To find a density of 2.4 g/cm³, within 0.4 g/cm³, among 9 crystals of two elements, we calculate the density of single candidates in turn, with RPBE+D3(BJ) in VASP 6.6.1. Each candidate's mean atomic mass is already available. The table below collects these values.

\begin{tabular}{lrr}
\hline
candidate & structure & mean atomic mass (u) \\
\hline
PbF2 & fluorite & 81.73 \\
AlNi & CsCl type & 42.84 \\
ScF3 & ReO3 type & 25.49 \\
Ga4S & Pm-3m & 62.19 \\
HfC & rock salt & 95.25 \\
ZnS & zinc blende & 48.72 \\
GaSb & zinc blende & 95.74 \\
WC & WC type & 97.93 \\
BAs & zinc blende & 42.87 \\
\hline
\end{tabular}

Earlier results for crystals of two elements show that those with a higher mean atomic mass mostly have a higher density. We use this to guide the choice.

We begin with HfC, for which the calculation gives 14.1 g/cm³.

Since we are above the target, we choose a crystal with a lower mean atomic mass. ScF3, at 25.49 u, gives 2.5 g/cm³.

This value is within the tolerance, so this crystal is the one we wanted.